Question: at what biaxial strain in the (0001) plane is the density of Al2In3Sb3As2 (R3m) equal to 5.02 g/cm³, within 0.01 g/cm³? Method: PBE calculations with VASP. Only the settings -2, -1, 0, +1 and +2 % are available for runs.

The first run, at 0 %, gives 4.88 g/cm³. So far the result is too low. We know that stretching a crystal usually lowers its density, so we move to -2 % and get 5.02 g/cm³. That is close enough to the target of 5.02 g/cm³, and we are done after two runs.